At which strain along [010] under uniaxial stress does the density of HfSnS3O (Cm) reach 5.427 g/cm³, within 0.006 g/cm³? We answer this with r2SCAN calculations in VASP. Runs are restricted to 0, +1.2, +2.4 and +3.6 %, and no other settings can be requested.

We start at +2.4 % and obtain 5.354 g/cm³. The value so far is too low. Since stretching a crystal usually lowers its density, the next setting is 0 %, which gives 5.430 g/cm³.

This matches the target of 5.427 g/cm³ within tolerance. The search stops after two runs. Exactly 5.427 g/cm³ would need about +0.09 %, interpolated from the runs.